The question is which of 15 crystals of four elements has a longitudinal speed of sound of 4.381 km/s, within 0.200 km/s. The longitudinal speed of sound was calculated for one candidate at a time, with HSE06 in the unnamed plane-wave code. Each candidate's mean atomic mass, which was available beforehand, is given below.

| candidate | structure | mean atomic mass (u) |
|---|---|---|
| Mg2Cd2Te3S | Cm | 86.0 |
| Zr3Al3Cu2Pd | P-62m | 65.3 |
| Ca2SiGeO6 | Fm-3m | 27.7 |
| WMoSiGe3 | Amm2 | 87.6 |
| BaSrLi2Bi2 | P-3m1 | 109.5 |
| VMoSi2C4 | P3m1 | 31.4 |
| Ti3GeN4O2 | P1 | 30.4 |
| Ba2TaGaO6 | Fm-3m | 62.1 |
| TaNbIn2O8 | P2 | 52.6 |
| Zr2Ti2CuAg | P4mm | 74.9 |
| Sc2TaNbO8 | P2 | 41.0 |
| CaMg2Hg3O6 | C2/m | 65.5 |
| BaAuSi2Ge | I4mm | 92.6 |
| AlB2SbP2 | P3m1 | 38.7 |
| TiAlWC | P-3m1 | 67.7 |

Among crystals of four elements, a higher mean atomic mass has generally gone together with a lower longitudinal speed of sound in earlier results. The selection here is guided accordingly.

The first candidate is Zr3Al3Cu2Pd, with a calculated longitudinal speed of sound of 6.024 km/s.

Since the result is above the target, I chose a crystal with a higher mean atomic mass, namely WMoSiGe3 (87.6 u), which gave 6.609 km/s.

The rule of thumb failed for WMoSiGe3, whose result lies further from the target. Clearly the mean atomic mass is not the only influence. Since the result is above the target, I chose a crystal with a higher mean atomic mass, namely BaSrLi2Bi2 (109.5 u), which gave 3.271 km/s.

A linear estimate from the last two results points to a mean atomic mass near 102.2 u. The closest remaining candidate is BaAuSi2Ge, at 92.6 u, which gives 4.427 km/s.

That matches the target of 4.381 km/s, so this crystal is the one looked for.